Dependence of the mean nearest-neighbour distance of AuW (CsCl type) on thickness of a film with (110) faces

We searched for the thickness of a film with (110) faces at which the mean nearest-neighbour distance of AuW (CsCl type) equals 2.755 Å to within 0.002 Å. All runs used EAM as implemented in LAMMPS. Runs can be performed at 4.5, 9, 13.6 and 18.1 Å, and at no other setting.

A first calculation at 9 Å yielded 2.781 Å. The value was too high, but one run cannot show the direction. We therefore ran a second calculation at 18.1 Å and obtained 2.788 Å. The last run moved away from the target, so we went to the opposite side, at 4.5 Å. This gave 2.756 Å. This meets the tolerance. In total, the search required three runs.